The question here is at which biaxial strain in the (010) plane the mean nearest-neighbour distance of WMo3Te8 (Imm2) reaches 2.7256 Å, within 0.0010 Å. I answered it with rev-vdW-DF2 calculations in VASP. I could run the calculations only at the following settings: -1, 0, +1 and +2 %.

I began at 0 %, which gave 2.7320 Å.
The last result was too high, and because stretching a crystal usually moves its atoms apart, the following run used -1 %. It returned 2.7258 Å.
This is within the tolerance, so the search ended there after two runs.